To find at which pressure the volume per atom of WPb2 (P6_222) comes to 22.654 Å³, within 0.020 Å³, we ran calculations with PBE in VASP. Only the settings 0, 0.5, 1 and 1.5 GPa can be used for the calculations.

The first run, at 1 GPa, gives 22.538 Å³. The value so far is too low. Since pressure lowers the volume per atom, the next run moves to 0.5 GPa, which gives 22.660 Å³. That result is close enough to 22.654 Å³, and the search stops.